The search covers 9 crystals of space group R3 that contain oxygen, with a minimum direct gap of 3.64 eV, within 0.10 eV, as the aim. One candidate at a time is calculated with PBE in Quantum ESPRESSO 7.5. The crystal structures had been relaxed beforehand with PBEsol.

The table gives the known mean atomic mass of each candidate.

```
candidate       mean atomic mass (u)
ScAl2Ga5O12                    31.98
Al2Ga5BiO12                    40.18
ScGaIn2O6                      44.03
Li2Ta3NbAg2O12                 52.87
Na2NbBiO6                      44.39
AlFe2BiO6                      44.36
Al3GaO6                        24.67
YAlO3                          32.78
Mg2SiGeO6                      24.53
```

Among crystals of space group R3 that contain oxygen, a higher mean atomic mass has mostly come with a smaller minimum direct gap in earlier results, which guides the selection.

1. For Mg2SiGeO6, the first candidate, the minimum direct gap comes out as 4.81 eV.
2. Too high. Moving to a higher mean atomic mass, the next candidate is ScAl2Ga5O12 (31.98 u), which gives 3.65 eV.

The result for ScAl2Ga5O12, 3.65 eV, lies within the tolerance, and the search ends after two runs.